At what pressure does the mean nearest-neighbour distance of Ga2CdS4 (I-4) reach 2.297 Å, within 0.002 Å? Calculations with PBEsol in Quantum ESPRESSO 7.5 answer this. Each run must use one of the listed settings. These are 0, 1.5, 3 and 6 GPa.

The first run, at 0 GPa, gives 2.319 Å. We know that pressure usually brings the atoms closer together. The current value is too high. This points to 3 GPa as the next setting. The result is 2.297 Å. It meets the tolerance. In total the search took two runs.